This search covers 12 crystals of space group Pm. The target is a band gap of 1.86 eV, within 0.08 eV, calculated with HSE06@PBE in GPAW 26.7.0 for one candidate at a time. Structural relaxation had been carried out earlier with PBE, not with the method of these calculations. Each candidate's mean atomic mass is known beforehand and given in the table.

| candidate | mean atomic mass (u) |
|---|---|
| Al2InN3 | 35.1 |
| ZrHfSi2O8 | 37.8 |
| Ga2BP3 | 40.5 |
| Ga10SbAsP8 | 57.1 |
| Ge3PbTe2SeS | 98.9 |
| Al5GaSb2As3P | 58.7 |
| Si3GePb2N8 | 48.8 |
| Mg4Zn4TeSe7 | 64.9 |
| Al4SbAs2P | 51.3 |
| Al2InBP4 | 37.9 |
| SiGeSn2O8 | 38.8 |
| AlGa6InN8 | 42.0 |

The choice is guided by earlier results for crystals of space group Pm: in these, a higher mean atomic mass mostly accompanies a smaller band gap.

1. The first candidate is ZrHfSi2O8, whose band gap comes out as 6.27 eV.
2. The value lies above the target. The next candidate has a higher mean atomic mass: Ge3PbTe2SeS, at 98.9 u, which gives 0.75 eV.
3. As the value is below the target, Mg4Zn4TeSe7 is tried next, having a lower mean atomic mass (64.9 u). It yields 1.88 eV.

The crystal therefore meets the requirement, and the search stops after three runs.